We want the share of Zn replaced by Ga at which ZnS (wurtzite) has a lattice parameter c of 6.2033 Å, give or take 0.0100 Å. To find it we run PBEsol calculations with GPAW. We're limited here, because the only settings available for a run are 0, 5.56, 12.5 and 25 %.

First we try 25 %. That gives 6.4612 Å. The first run lay at the limit of the available settings, and its value is too high. Of the settings left, 12.5 % is taken next. The result is 6.2427 Å.

That moved the right way but not far enough, so we go further, to 5.56 %, and get 6.2340 Å. The step was in the right direction but too small. At 0 %, further on, we get 6.2061 Å. That is close enough, and with four runs made the search is finished.